Finding the pressure that gives NbB2 (P6/mmm) the required Drude plasma energy

To find the pressure that gives NbB2 (P6/mmm) a Drude plasma energy of 8.520 eV (within 0.010 eV), we ran a series of PBE calculations in Quantum ESPRESSO. For this question, the choice is limited to 0, 2.5, 5 and 10 GPa, since those are the only settings at which runs are possible.

Run 1 is at 2.5 GPa and yields 8.477 eV. The value is below the target. With only one point we cannot tell the direction, so we try 10 GPa, which gives 8.646 eV.

From a linear estimate through the last two points, the target should be reached at roughly 4.4 GPa. Running at the nearest setting, 5 GPa, gives 8.526 eV. This falls inside the tolerance, so no further runs are needed. In total the search took three runs.